Which biaxial strain in the (11-20) plane brings the mean nearest-neighbour distance of Lu2YScO6 (R3) to 2.1471 Å, within 0.0009 Å? r2SCAN calculations in VASP 6.6.1 are made at several settings to find out. The available settings are limited to -1, -0.5, 0, +0.5 and +1 %.

The search starts at 0 %, which gives 2.1524 Å. So far the value was too high. The next setting, −0.5 %, lies on the side indicated by the fact that stretching a crystal usually moves its atoms apart. Its result was 2.1469 Å. This lies within the tolerance of the target, so the search ends. By interpolation, the value of exactly 2.1471 Å corresponds to about −0.482 %.